### The band gap of ZnCdTe2 (P-4m2) versus the pressure, and where it meets the target

Here the goal is a band gap of 1.04 eV for ZnCdTe2 (P-4m2), within 0.02 eV, and the setting to vary is pressure. All runs use PBEsol in SIESTA 5.4.2. Settings other than 0, 1.5, 3 and 4.5 GPa could not be run, so only those values are covered.

First try: 0 GPa, which gives 0.89 eV. With the first run at the end of the range already too low, the search could only move one way. Running 3 GPa gave 1.15 eV. The last two results, joined by a straight line, hit the target at roughly 1.7 GPa. So next is 1.5 GPa, giving 1.03 eV. That matches 1.04 eV within tolerance, so the search is done.